# A screen of crystals of three elements for a desired density

Calculations with PBE in SIESTA are used to search 10 crystals of three elements for one whose density comes to 7.030 g/cm³, allowing a deviation of 0.200 g/cm³, with one candidate calculated at a time. The table below lists the candidates together with their mean atomic mass, which is already known.

| candidate | mean atomic mass (u) |
|---|---|
| Cd3GeS4 (R3m) | 67.26 |
| Zn6AlSn (R-3m) | 67.25 |
| ReMoO5 (Cc) | 51.74 |
| Mg6AuPt (P-6m2) | 67.23 |
| MgAl2O4 (spinel) | 20.32 |
| YGa2N3 (Cm) | 45.06 |
| TiMoN (I-4m2) | 52.61 |
| TiMoN (P2_1/c) | 52.61 |
| ScGaN2 (P3m1) | 35.67 |
| Al4AsP3 (Amm2) | 34.47 |

The choice of candidates is guided by earlier results for crystals of three elements, in which the density is mostly higher where the mean atomic mass is higher.

The search opens with MgAl2O4, for which the density comes to 3.429 g/cm³.

The result is too low, so a candidate with a higher mean atomic mass is needed, and TiMoN (P2_1/c), at 52.61 u, gives 7.142 g/cm³.

It follows that this is the crystal being looked for, found after two runs.